Screening of crystals that contain bromine for a target maximum zone-centre phonon frequency without LO shift

Among 14 crystals that contain bromine, a crystal with a maximum zone-centre phonon frequency without LO shift of 69.27 cm⁻¹, within 10.00 cm⁻¹, is sought. Candidates are calculated one after the other with PBE in Quantum ESPRESSO.

The following table gives the mean atomic mass, already known, for each candidate.

```json
[
  {"candidate": "PbIBr (P4/nmm)", "mean atomic mass (u)": 138.00},
  {"candidate": "KBrO3 (R3m)", "mean atomic mass (u)": 33.40},
  {"candidate": "RbGeIBr2 (P4/mmm)", "mean atomic mass (u)": 88.96},
  {"candidate": "CaMgAsBr (Pmm2)", "mean atomic mass (u)": 54.80},
  {"candidate": "GePbBr4 (C2/m)", "mean atomic mass (u)": 99.91},
  {"candidate": "LiBr (NiAs type)", "mean atomic mass (u)": 43.42},
  {"candidate": "Cs2IBr (R-3m)", "mean atomic mass (u)": 118.16},
  {"candidate": "LiBr (rock salt)", "mean atomic mass (u)": 43.42},
  {"candidate": "Na3I2Br (P-3m1)", "mean atomic mass (u)": 67.11},
  {"candidate": "CsTlBr2 (P-3m1)", "mean atomic mass (u)": 124.27},
  {"candidate": "Rb2BrCl (P4/mmm)", "mean atomic mass (u)": 71.57},
  {"candidate": "Ba3CaBr8 (Pm-3m)", "mean atomic mass (u)": 90.94},
  {"candidate": "K2BrCl (P4/mmm)", "mean atomic mass (u)": 48.39},
  {"candidate": "Cs2BrCl (P4/mmm)", "mean atomic mass (u)": 95.29}
]
```

For crystals that contain bromine, it is known from earlier results that a higher mean atomic mass mostly goes with a lower maximum zone-centre phonon frequency without LO shift. Candidates are chosen with this in mind. A first calculation was made for Na3I2Br, giving 174.40 cm⁻¹. That is too high, so the next candidate should have a higher mean atomic mass: RbGeIBr2, with a mean atomic mass of 88.96 u. It gives 70.42 cm⁻¹. This is the crystal that was looked for, and no further candidates are examined. In total, two runs were required.